**Which of the crystals of space group C2/m has the maximum zone-centre phonon frequency without LO shift we want**

The question is which of 11 crystals of space group C2/m reaches a maximum zone-centre phonon frequency without LO shift of 232 cm⁻¹, give or take 20 cm⁻¹. Each candidate gets its own PBEsol calculation in GPAW 26.7.0. Let's start from what we have: the bulk modulus of every candidate, known from earlier calculations.

| candidate | bulk modulus (GPa) |
|---|---|
| Sr2HfSnO6 | 163.2 |
| Sr2BiSbO6 | 130.7 |
| AlInCu2O4 | 160.8 |
| NaLiY2Se4 | 43.1 |
| RbK5I6 | 12.2 |
| MoSiGe | 198.7 |
| Li2LuBiS4 | 51.0 |
| TaAsP | 158.5 |
| ScInCu2O4 | 140.8 |
| ScAlO3 | 163.3 |
| AlGaS3 | 77.0 |

For crystals of space group C2/m, a higher bulk modulus has mostly gone with a higher maximum zone-centre phonon frequency without LO shift in earlier results, so that's a useful guide here.

We begin with Li2LuBiS4 and get a maximum zone-centre phonon frequency without LO shift of 281 cm⁻¹.

Since the result is above the target, we pick NaLiY2Se4 with its lower bulk modulus of 43.1 GPa. That gives 240 cm⁻¹.

That's within the tolerance of the target, so we have found our crystal.